The task was to find the biaxial strain in the (100) plane that brought the strain normal to the plane of KLiSnN2 (P-4m2) to -0.25 %, within 0.05 %. Calculations were done with r2SCAN in VASP. Only the settings -1, -0.5, +0.5 and +1 % were accessible to the calculations.

The search began at +1 %, with a result of -0.45 %.

So far the value had been too low. As a crystal that is stretched in a plane usually gets thinner across it, the search continued at +0.5 %, where the result was -0.23 %.

This met the target of -0.25 % within the tolerance after two runs in total.

An interpolation between the runs placed exactly -0.25 % at about +0.545 %.